The task is to find the share of Ga replaced by Al at which the density of Ga3In5Sb5P3 (Pm) reaches 4.878 g/cm³, within 0.030 g/cm³, using SevenNet-l3i5 calculations in SevenNet. Only the settings 0, 33.3, 66.7 and 100 % were available for the runs.

A first run is made at 0 % and gives 5.117 g/cm³. With the first setting already at the limit of the range and its result too high, every remaining candidate lies on one side. Next in line is 66.7 %, with a result of 4.823 g/cm³. The runs at 0 % and 66.7 % lie on either side of the target, so 33.3 % is chosen next. The result is 4.968 g/cm³. Between 33.3 % and 66.7 %, two neighbouring settings, the result passes through 4.878 g/cm³, but neither one lies within the tolerance. The nearest result is 4.823 g/cm³ for 66.7 %. A straight line between them would reach the target at roughly 54 %.